This search goes through 10 crystals of two elements, calculating the minimum optical phonon frequency of each in turn with WC in SIESTA, until one reaches 33.6 cm⁻¹ within 3.0 cm⁻¹.

Each candidate's bulk modulus, known from earlier calculations, is shown in the table.

```
candidate	structure	bulk modulus (GPa)
AlSb	wurtzite	54.7
Zn3Au	P-6m2	125.0
CuSn4	Ccce	61.3
Si3Bi4	P-43m	42.2
Ti3Cu	Pm-3n	133.1
LuMg2	P6_3/mmc	39.0
CuAu3	Cu3Au type	190.2
Li2La	cubic Laves	21.3
Li2Lu	cubic Laves	29.1
WSi2	I4/mmm	224.7
```

Among crystals of two elements, earlier results show that a higher bulk modulus mostly goes with a higher minimum optical phonon frequency, and the choice follows this. Starting with Ti3Cu gives 124.0 cm⁻¹. That is too high, so a crystal with a lower bulk modulus is next: LuMg2, whose bulk modulus is 39.0 GPa. It gives 33.7 cm⁻¹. This crystal is the one sought, matching 33.6 cm⁻¹. The search ends after two runs.